# Finding the biaxial strain in the (0001) plane at which Ti3Ta3Al2C4 (P-3m1) reaches a given mean nearest-neighbour distance

We want to find the biaxial strain in the (0001) plane that brings the mean nearest-neighbour distance of Ti3Ta3Al2C4 (P-3m1) to 2.2899 Å, with a tolerance of 0.0010 Å, using PBE calculations in VASP. In this exercise the calculations can be carried out only at the settings -1.2, 0, +1.2 and +2.4 %, so the answer must be chosen from among these values.

Starting at 0 %, we find 2.2710 Å. So far the value is too low. Since stretching a crystal usually moves its atoms apart, the next setting should lie on the side that corrects this, and we therefore try +1.2 %, which gives 2.2805 Å. A linear estimate from the last two points puts the target at roughly +2.4 %, so the next run is at +2.4 %, the nearest setting we can use. It yields 2.2893 Å. The result is within the tolerance of the target, so we stop here, having made three runs.